Finding the strain along [0001] under uniaxial stress that gives InSb (wurtzite) a target uniaxial stress

Using r2SCAN in GPAW, the strain along [0001] under uniaxial stress was adjusted from run to run to bring the uniaxial stress of InSb (wurtzite) to -2.03 GPa, within 0.20 GPa. The available settings are limited to -2.4, -1.2, +1.2 and +2.4 %.

Run 1 is at -1.2 % and gives -1.00 GPa.

The current value is too high, and more stretching needs more tensile stress. The search therefore continued with -2.4 %, which produced -2.02 GPa.

As this is close enough to the target of -2.03 GPa, no further runs were needed.